**Target elastic constant C44 search across crystals that contain magnesium**

Task: among 13 crystals that contain magnesium, locate one whose elastic constant C44 lies within 2.0 GPa of 17.1 GPa. Each candidate gets its own MACE-MPA-0 calculation in MACE.

For each candidate, the mean nearest-neighbour distance is already known from earlier calculations. The table collects these values.

| candidate | mean nearest-neighbour distance (Å) |
|---|---|
| Mg2Zn2CdS5 (R3m) | 2.410 |
| SrMgS2 (R-3m) | 2.769 |
| Mg6CdS7 (R-3m) | 2.616 |
| Mg2Co (P6_222) | 2.640 |
| Mg2Zn3CdTe6 (P3m1) | 2.739 |
| Mg3ZnO4 (P3m1) | 1.989 |
| CaLaMg4 (F-43m) | 3.288 |
| MgSc2PbO6 (P-6m2) | 2.056 |
| MgAl4HgO8 (F-43m) | 1.967 |
| MgZnCd2O4 (P-4m2) | 2.064 |
| MgTiO3 (R3c) | 1.900 |
| MgHgS2 (P-4m2) | 2.507 |
| Lu4MgZnPd2 (R-3m) | 2.989 |

Among crystals that contain magnesium, a larger mean nearest-neighbour distance mostly goes with a lower elastic constant C44, according to earlier results. The search uses this to pick candidates.

The calculation for MgSc2PbO6, our first pick, gives 49.5 GPa. The result lies above the target. Next is Mg2Co, whose mean nearest-neighbour distance is larger (2.640 Å), and it yields 16.5 GPa. Target reached: Mg2Co gives 16.5 GPa, after two runs.